Which of these 11 crystals of three elements has a minimum direct gap of 3.769 eV, within 0.100 eV? We find out by calculating one candidate after another with r2SCAN+rVV10 in VASP. The crystal structures were relaxed beforehand with PBE, a different method from the one used here. For each candidate we already have the mean atomic mass:

```
candidate,structure,mean atomic mass (u)
Hf2Ti3O10,R-3m,44
In5As3P2,R3m,86
Zr3GeO8,I-42m,40
Sc2GaN3,P3m1,34
AlBiO3,R3m,57
YAlO3,I4/mcm,33
MgHgTe2,P6_3mc,120
Sc3InO6,Cm,35
AlGaO3,Cm,29
ScAlO3,I4/mcm,24
AlInO3,Cc,38
```

For crystals of three elements, earlier results point one way: a higher mean atomic mass mostly comes with a smaller minimum direct gap. The choice of candidate follows this.

We start with AlBiO3, which gives 3.401 eV.

Since that is too low, we pick a crystal with a lower mean atomic mass, namely Hf2Ti3O10 at 44 u. It gives 1.946 eV.

Hf2Ti3O10 moves us away from the target instead of toward it. The mean atomic mass alone does not settle it. We go on searching. Since that is too low, we pick a crystal with a lower mean atomic mass, namely AlGaO3 at 29 u. It gives 3.716 eV.

So this is the crystal we were looking for.